Selection of crystals of four elements by Debye temperature

This search looked among 10 crystals of four elements for one with a Debye temperature of 144 K, within 20 K. Candidates were calculated one after another using PET-MAD-S 1.6 in UPET. Values of the mean nearest-neighbour distance were available from earlier calculations for all candidates. They are collected in the table below.

| candidate | mean nearest-neighbour distance (Å) |
|---|---|
| Ti4WC2N3 (R3m) | 2.1236 |
| Sc3Ga2InN6 (C2) | 2.1760 |
| AgPtW3Mo3 (Pmmm) | 2.7851 |
| Si3Ge2SnC2 (Cm) | 2.0945 |
| Sr2Ag2BiAs (P-6m2) | 2.9539 |
| NaTlGeF6 (F-43m) | 1.9909 |
| HfSi3Ge2N8 (Cm) | 1.8674 |
| In2BiSbTe4 (C2/m) | 3.1665 |
| Re3MoTe4S4 (R3m) | 2.4920 |
| GaIn2AuP4 (Pmm2) | 2.4173 |

Earlier results for crystals of four elements showed that those with a larger mean nearest-neighbour distance mostly had a lower Debye temperature. This guided the choice of candidates. The first candidate was HfSi3Ge2N8, with a Debye temperature of 817 K. The value exceeded the target, so the search moved to a larger mean nearest-neighbour distance, taking In2BiSbTe4 (3.1665 Å). It gave 157 K. With this, the crystal matching 144 K had been found, after two runs.